Goal: a mean nearest-neighbour distance of 3.024 Å for CsPbBrCl2 (P4/mmm), within 0.003 Å, by varying the biaxial strain in the (100) plane. All runs use PBEsol in GPAW. Runs are possible only at -3, -2, -1 and 0 %.

Starting at 0 %, the result is 3.061 Å. The current value is too high. Since stretching a crystal usually moves its atoms apart, the next run uses -2 %, which gives 3.025 Å. The tolerance is met, which completes the search after two runs.